**Finding a crystal with a wanted Young's modulus among crystals that contain carbon**

Among 8 crystals that contain carbon, we want one with a Young's modulus of 292.4 GPa, accepting a deviation of up to 10.0 GPa. The candidates are run one by one with MACE-MPA-0 in MACE.

We start from the formation energy of each candidate, which earlier calculations provide:

```
candidate  structure  formation energy (eV/atom)
HfV2SiC2        P3m1                       −0.47
Zr2Hf2CN3       P3m1                       −1.51
WGeC2            R3m                        0.47
HfTi6C2N5        R3m                       −1.53
Si3SnC4        P-43m                        0.06
ZrHf3C3N        Pmmm                       −1.23
Zr2Ta3C5        C2/m                       −0.78
Si5PbC6         P3m1                        0.10
```

Among crystals that contain carbon, a higher formation energy has mostly gone together with a lower Young's modulus in earlier results. That trend helps decide which candidate to try next.

We started with Zr2Ta3C5, which gives 534.8 GPa.

Since the value is too high, we picked WGeC2, which has a higher formation energy of 0.47 eV/atom. The result is 182.7 GPa.

The target lies higher, so we went to a crystal with a lower formation energy: Si3SnC4, at 0.06 eV/atom, which gives 285.4 GPa.

This crystal meets the target within the tolerance, so no further candidates were needed after three runs.